I want to find which of 12 crystals that contain germanium has a shear modulus of 74.0 GPa, within 2.0 GPa. I calculate the shear modulus for one candidate at a time with SevenNet-0 in SevenNet 0.13.0. From earlier calculations I already have the formation energy of each candidate:

| candidate | formation energy (eV/atom) |
|---|---|
| La2SiGe (Amm2) | -0.81 |
| ZnGeAs2 (P-4m2) | -0.17 |
| SiGeO4 (Cmmm) | -2.13 |
| Zn2Ga2CdGeO8 (Cm) | -1.53 |
| Sr2GeTe3 (P-3m1) | -1.15 |
| Sc2SiGeO7 (Cm) | -2.89 |
| Na8GeSnO6 (P1) | -1.45 |
| MgZnGeO4 (Imma) | -1.96 |
| CoPd3Si2Ge2 (Pm) | -0.48 |
| ZnAg2GeS4 (I-42m) | -0.37 |
| ScZn2Ge (P4/mmm) | -0.45 |
| CrFeCoGe (F-43m) | -0.15 |

Among crystals that contain germanium, a higher formation energy has mostly gone with a lower shear modulus in earlier results, so I let that guide the choice.

The first candidate is La2SiGe, and its shear modulus comes out as 21.1 GPa. That is too low, so next is a crystal with a lower formation energy: MgZnGeO4, at -1.96 eV/atom. It gives 73.9 GPa. Good enough: this crystal meets the target, and it took two runs.